The question is which of the 10 films that contain tellurium reaches an ionisation energy of 4.93 eV within 0.04 eV. Each candidate gets its own calculation with PBE in GPAW with local orbitals. Earlier calculations provide the band gap of every candidate. The table shows them.

| candidate | crystal structure | film | band gap (eV) |
|---|---|---|---|
| PtTeSe(11-20) | P-3m1 | 3.9 Å | 0.28 |
| InSb3Te4Se2(010) | Cm | 4.2 Å | 1.37 |
| BiSb3Te5Se(010) | Cm | 6.4 Å | 0.20 |
| TeO2(010) | P2_12_12_1 | 7.7 Å | 2.92 |
| In2Sb2Te5Se(010) | Cm | 8.5 Å | 1.22 |
| SnPbTeS(010) | Cm | 4.4 Å | 1.30 |
| ZnCdTe2(11-20) | P3m1 | 4.5 Å | 2.64 |
| Ga4TeSe5(010) | – | 12 Å, Te at the surface | 1.13 |
| AgSbTeSe(11-20) | P3m1 | 4.2 Å | 1.73 |
| Zn4Te2SeS(010) | Cm | 6.3 Å | 1.97 |

Earlier results on films that contain tellurium give a trend. Where the band gap is larger, the ionisation energy is mostly higher. The choice of candidate follows it.

1. The search starts with BiSb3Te5Se(010). The result is 4.56 eV.
2. The result is below the target, so a crystal with a larger band gap comes next. This is Ga4TeSe5(010), with 1.13 eV. Its result is 4.95 eV.

With 4.95 eV, Ga4TeSe5(010) meets the target of 4.93 eV.